The question is at which pressure the band gap of GeBiSb3S7 (P3m1) reaches 0.304 eV, within 0.009 eV. Calculations with LDA in VASP are used to answer it. All calculations start from structures that had been relaxed with rVV10. No settings other than 0, 0.5, 1 and 2 GPa can be run.

Starting at 0 GPa, the calculation returns 0.354 eV. The first run used an extreme setting, and its value was too high. Only settings on one side therefore remain. The next run uses 0.5 GPa. It gives 0.300 eV. With this value the target is reached within the tolerance. The search is complete.